Target: a volume per atom of 11.87 Å³ for MgGaInO4 (R3m), within 0.02 Å³. To get there, the biaxial strain in the (0001) plane is changed and each run is calculated in VASP with PBEsol. We can set up runs at -1.6, -0.8, 0, +0.8 and +1.6 % and at no other setting.

First run at 0 %: 11.68 Å³. Stretching a crystal usually gives it more volume. With the value too low, that points to +0.8 % as the next setting. Result: 11.77 Å³. The last two runs, joined by a straight line, put the target near +1.69 %. Next is +1.6 %, the nearest available, with 11.87 Å³. Target reached, and the search ends after three runs.

For reference, here is the full list of runs so far, oldest first.

```
strain (%)  volume per atom (Å³)
0                          11.68
0.8                        11.77
1.6                        11.87
```